Using rVV10 in the unnamed code, we calculate the shear modulus of one candidate at a time, looking among 10 crystals that contain selenium for one that gives 28.13 GPa within 0.40 GPa.

From earlier calculations, we already know the volume per atom of each candidate. They are listed here.

| candidate | structure | volume per atom (Å³) |
|---|---|---|
| CoCuSe2 | P-4m2 | 19.7 |
| TeSe11 | C2 | 27.5 |
| Sc2Ge2Se5 | P-3m1 | 24.4 |
| WSe3 | Cmcm | 25.8 |
| Zr4Te7Se | P3m1 | 31.1 |
| Ge2SeS | Pm | 23.4 |
| NbTeSe | P-3m1 | 25.4 |
| InSbSe3 | R3m | 27.4 |
| HfTi2Se6 | P-31m | 23.6 |
| ReMoSeS3 | Pm | 19.0 |

Earlier results tell us something helpful about crystals that contain selenium: those with a larger volume per atom mostly have a lower shear modulus. We let this guide the search.

Starting with WSe3, we get a shear modulus of 20.00 GPa.

To bring the value up toward the target, we try CoCuSe2, with a smaller volume per atom of 19.7 Å³. The result is 15.03 GPa.

Against our expectation, CoCuSe2 gives a result further from the target. Clearly more than the volume per atom matters here, and we carry on. We are below the target, so we go to ReMoSeS3, whose volume per atom of 19.0 Å³ is smaller. This gives 28.17 GPa.

This lies within the tolerance, so the search ends with this crystal.